The search described here concerns the share of Ba replaced by Sr at which the band gap of Ba2H3Se6N (P-62m) attains 0.32 eV, allowing a deviation of 0.01 eV. It relies on calculations with r2SCAN, run in the unnamed plane-wave code. Results can be obtained at 0, 25, 50 and 75 %, and at no other settings.

At 0 %, the first run produces a value of 0.38 eV.

The search began at the edge of the range of settings, where the computed value proved too high. All remaining candidates lie on a single side, and among them 25 % is examined next, with a result of 0.32 eV. The value falls within the accepted tolerance, which brings the search to an end after two runs.